Objective: one of 10 films with (100) faces with an ionisation energy of 6.38 eV, to within 0.05 eV. Method: HSE06 in VASP 6.6.1, one candidate per run. All structures had been relaxed with PBE prior to these calculations. For each candidate, the band gap is available from earlier calculations and is given in the table below.

| candidate | crystal structure | film | band gap (eV) |
|---|---|---|---|
| Al5AsP4(100) | I-4 | 13.2 Å | 1.0 |
| ScSnSe2I(100) | I-4m2 | 9.0 Å | 2.1 |
| BiSbSe3(100) | Pnma | 5.8 Å | 1.5 |
| AlInO3(100) | C2/m | 12.8 Å | 3.9 |
| Al5As2P3(100) | – | 8 Å, As at the surface | 2.0 |
| In2AsP(100) | Pmn2_1 | 8.6 Å | 1.6 |
| Cu3I2Br(100) | Imm2 | 8.5 Å | 2.9 |
| Si2Ge(100) | I-4m2 | 7.9 Å, H-capped | 1.9 |
| Pb5Te4Se(100) | C2/m | 19.8 Å | 1.2 |
| PbSbBrO2(100) | I4mm | 3.9 Å | 3.5 |

Earlier results for films with (100) faces show that a larger band gap mostly accompanies a higher ionisation energy. This trend guides the choice of candidates.

The first calculation, for Pb5Te4Se(100), yields 5.16 eV. The last value lies below the target. Moving to a larger band gap, ScSnSe2I(100) (2.1 eV) is calculated, and 6.16 eV is obtained. The result is too low. Next is a crystal with a larger band gap: Cu3I2Br(100), with 2.9 eV. It gives 5.79 eV. For Cu3I2Br(100), the deviation from the target increased against expectation. Band gap alone does not determine the outcome. Since the result is too low, I chose a crystal with a larger band gap next, namely PbSbBrO2(100) (3.5 eV), and it gives 6.37 eV. This is the crystal that was sought, and the search ends.